At which biaxial strain in the (0001) plane does the strain normal to the plane of ScTaInC (P6_3mc) reach 0.41 %, to within 0.09 %? Calculations with PET-OMAD-S in UPET can answer that. Runs are possible at -1.6, -0.8, +0.8 and +1.6 %, and at no other settings.

At +1.6 %, the starting point, the result is -0.90 %. It is well established that a crystal that is stretched in a plane usually gets thinner across it. Given that the current value is too low, -0.8 % is the natural next choice, and it yields 0.47 %. Close enough: the search is complete. Interpolated between the calculated points, the setting for exactly 0.41 % comes to about -0.695 %.